Finding the pressure that gives LaFeO3 (R-3c) a target lattice parameter c

At which pressure does the lattice parameter c of LaFeO3 (R-3c) come to 12.997 Å, within 0.010 Å? To answer this, PBEsol calculations are run in VASP at several settings. Calculations are possible at 0, 4, 8 and 12 GPa. Settings in between these values are not covered.

The first run, at 0 GPa, gives 13.088 Å. The next setting follows from the fact that pressure usually shortens the lattice parameters. Since the value so far is too high, the run is made at 4 GPa, and the result is 12.998 Å. With this result inside the tolerance, the workflow stops, having used two runs in total.